**AlGaAsP (Pmm2): solving for the biaxial strain in the (010) plane at a given in-plane stress**

For AlGaAsP (Pmm2), which biaxial strain in the (010) plane brings the in-plane stress to -3.700 GPa, within 0.400 GPa? Each trial is a PET-OMAD-S calculation in UPET. The available settings are -2.4, -1.2, +1.2 and +2.4 %. There are no runs at any other setting.

Starting point: +1.2 %, which gives 1.734 GPa. Current value: too high. The physics says that more stretching needs more tensile stress, so the next setting is -1.2 %, and it yields -1.850 GPa.

On a straight line through the last two results, the target sits at about -2.4 %. At -2.4 %, the nearest setting, we get -3.726 GPa. Inside the tolerance. The search finishes after three runs.